## Screening films with (100) faces by ionisation energy

The question was which of 9 films with (100) faces has an ionisation energy of 4.18 eV, within 0.09 eV. I calculated the ionisation energy one candidate at a time with PBEsol in VASP 6.6.1. Earlier calculations already give the band gap of every candidate, listed below.

| candidate | crystal structure | film | band gap (eV) |
|---|---|---|---|
| BiSbSe3(100) | Pnma | 5.8 Å | 0.86 |
| Al2Ga3Sb4P(100) | Imm2 | 4.2 Å | 0.53 |
| Hf5S2O8(100) | – | 12 Å, S at the surface | 1.43 |
| Si3GeSn2(100) | Imm2 | 8.2 Å, H-capped | 0.84 |
| TiWO4(100) | Imm2 | 8.0 Å | 0.21 |
| Si2Sn(100) | I4_1/amd | 4.1 Å, H-capped | 1.23 |
| Mg3H2Cl4(100) | I4/mmm | 14.6 Å | 3.95 |
| MgZn2Te2Se(100) | Imm2 | 4.3 Å | 2.43 |
| Ca2PtO4(100) | Pbam | 8.6 Å | 0.34 |

To choose, I relied on what earlier results show for films with (100) faces: where the band gap is larger, the ionisation energy is mostly higher too.

First up was TiWO4(100), with a result of 3.56 eV.

Too low, so I picked BiSbSe3(100), whose band gap of 0.86 eV is larger. Its result was 5.34 eV.

The last two results, joined by a straight line, point to a band gap of about 0.44 eV. Among those left, Al2Ga3Sb4P(100) is closest with 0.53 eV. Its result was 4.84 eV.

Too high, so I picked Ca2PtO4(100), whose band gap of 0.34 eV is smaller. Its result was 4.14 eV.

That puts it within the tolerance, so I stopped the search with this crystal.